At which strain along [001] under uniaxial stress does the Fermi velocity of Zr2CN (P4/mmm) reach 8.006 ×10⁵ m/s, within 0.009 ×10⁵ m/s? Calculations with PBEsol in the unnamed code answer this. The runs are limited to -3, -1.5, 0, +1.5 and +3 %.

The search begins with a run at +3 %, which gives 7.921 ×10⁵ m/s.

The first run sat at the edge of the available settings. Its value came out too low. All remaining candidates lie on one side, and 0 % is next. It yields 8.001 ×10⁵ m/s.

This falls within the tolerance of the target value, 8.006 ×10⁵ m/s. The search ends after two runs.